**HfCdB2O6 (R-3): finding the pressure that gives the wanted lattice parameter c**

The task: find the pressure at which HfCdB2O6 (R-3) has a lattice parameter c of 15.4721 Å, within 0.0200 Å. We use SevenNet-0 in SevenNet 0.13.0 for each run. Only a fixed set of settings can be run: 0, 1.5, 3, 4.5 and 6 GPa.

First run: at 0 GPa, we get 15.8765 Å. The last value was too high. Since pressure usually shortens the lattice parameters, the right move is toward 3 GPa. The result there is 15.6346 Å.

A straight line through the last two runs reaches the target at about 5.0 GPa. The nearest available setting is 4.5 GPa. It gives 15.5226 Å. The last step helped but did not reach the target. We go further, to 6 GPa. It gives 15.4166 Å. The settings 4.5 GPa and 6 GPa are neighbours, and the target of 15.4721 Å lies between their results. Neither result is within the tolerance, though. The closest is 4.5 GPa, with 15.5226 Å. A straight line between the two results reaches the target at about 5.2 GPa.